Which of 13 crystals with the spinel structure has a Young's modulus of 67.53 GPa, within 6.00 GPa? The Young's modulus is calculated with PBEsol in the unnamed plane-wave code, one candidate at a time. Previous calculations provide the formation energy of each candidate. They are listed in the table below.

```
candidate  formation energy (eV/atom)
ZnAl2O4                       -2.6965
Cr2CdS4                       -0.7151
ZnGa2O4                       -1.8602
Sc2ZnO4                       -2.9811
Cr2CdSe4                      -0.5038
Cr2CdTe4                      -0.1864
MnGa2O4                       -1.7865
CaIn2O4                       -2.0591
Cr2CdO4                       -1.7399
Mg2TiO4                       -2.9545
TiFe2O4                       -1.8586
ZnIn2O4                       -1.5649
MgIn2O4                       -1.9333
```

Within crystals with the spinel structure, the Young's modulus has mostly been lower where the formation energy is higher, according to earlier results. This rule, limited to crystals with the spinel structure, steers the choice of candidates. The search starts with Sc2ZnO4, which gives 199.30 GPa. Because this is too high, we try Cr2CdS4, which has a higher formation energy (-0.7151 eV/atom), and obtain 86.60 GPa. A straight line through the last two results puts the target at a formation energy of about -0.3317 eV/atom. Of the candidates left, Cr2CdTe4 comes nearest (-0.1864 eV/atom), and it gives 53.55 GPa. Joining the last two results by a straight line, the target falls at a formation energy of roughly -0.4100 eV/atom. Among those left, Cr2CdSe4 with -0.5038 eV/atom is nearest, and its result is 69.06 GPa. This crystal meets the target of 67.53 GPa, and the search stops after four runs.